The biaxial strain in the (100) plane is sought at which the volume per atom of YScInN3 (I4mm) reaches 12.36 Å³, within 0.03 Å³. This is answered by calculations with PBEsol in SIESTA 5.4.2. Runs are possible only at -3, -2, -1 and 0 %.

The first run is made at 0 %. It gives 12.91 Å³. -2 % is chosen next. The reason is that the current value is too high and stretching a crystal usually gives it more volume. The run at -2 % gives 12.55 Å³. The last two runs are joined by a straight line. It meets the target at about -3.1 %. At -3 %, the nearest setting, 12.37 Å³ is found. This is within the tolerance, and the search ends.